We determine the thickness of a hydrogen-capped film with (11-20) faces at which the ionisation energy of Si2GeSn (R3m) reaches 4.64 eV within 0.03 eV, using r2SCAN calculations in VASP. Calculations are available only at the following settings: 4.1, 6.2, 8.3 and 10.3 Å.

The search starts at 8.3 Å, giving 4.71 eV. Since the value is too high and its dependence on the setting is unknown, a second point at 6.2 Å is calculated: 4.86 eV. The change was in the wrong direction. Reversing to 10.3 Å gives 4.63 eV. This lies within the tolerance, and the search ends.